At which biaxial strain in its plane does the minimum direct gap of ZrS2 (single layer) reach 3.02 eV, within 0.01 eV? We answer this with GLLB-SC calculations in GPAW. A relaxation with r2SCAN precedes these calculations and fixes the crystal structures. Our calculations admit no settings other than -1.5, -0.75, 0, +0.75 and +1.5 %.

At 0 %, the starting point, the calculation yields 3.07 eV. The result lies above the target. Since a single run does not show the direction, we try +1.5 % next and obtain 3.18 eV. From a linear estimate through the last two points, the target lies at about -0.68 %. At -0.75 %, the closest available setting, the calculation gives 3.01 eV. With 3.01 eV at -0.75 %, we reach the target. The search takes three runs in all.

For reference, the next table gathers all of these runs in the sequence in which they were performed.

| strain (%) | minimum direct gap (eV) |
|---|---|
| 0 | 3.07 |
| 1.5 | 3.18 |
| -0.75 | 3.01 |